It is to be determined at which pressure the density of LaTi2SbO6 (Cm) reaches 6.45 g/cm³, within 0.03 g/cm³. This is answered by calculations with PBEsol in GPAW. Runs are possible at the following settings only: 0, 4, 8 and 16 GPa.

The search is started at 16 GPa, where 6.73 g/cm³ is found. The next setting is 8 GPa, since the value so far is too high and pressure raises the density. The run with 8 GPa returns 6.46 g/cm³. With this result inside the tolerance, the search is complete after two runs.